For Mg3Sb2 (P-3m1), the lattice parameter a is to reach 8.02 Å, within 0.01 Å. The share of Sb replaced by Bi needed for this is found with PET-OMAD-S calculations in UPET. Runs are available only at 0, 25, 50, 75 and 100 %.

The first run, at 100 %, gives 8.07 Å.
Too high a result at the end of the range leaves only one direction open. The first run gave such a result. The next run therefore uses 50 %. It yields 7.97 Å.
A linear estimate from the last two runs puts the target near 75 %. The closest available setting is 75 %, which gives 8.02 Å.
With this, the target is reached. Three runs were needed in total.

The table below lists all runs in the order in which they were made.

| share replaced (%) | a (Å) |
|---|---|
| 100 | 8.07 |
| 50 | 7.97 |
| 75 | 8.02 |